W (bcc): pressure required for a given volume per atom

Task: find the pressure that brings the volume per atom of W (bcc) to 15.25 Å³ (tolerance 0.03 Å³). Method: EAM, program: LAMMPS. The set of settings for which results can be obtained is limited to 0, 5, 10 and 15 GPa.

First run: 10 GPa, result 15.02 Å³.

The last result is too low, and pressure lowers the volume per atom. Accordingly, 5 GPa is tried next. It yields 15.24 Å³.

This meets the target 15.25 Å³ within the tolerance. The search ends, having taken two runs.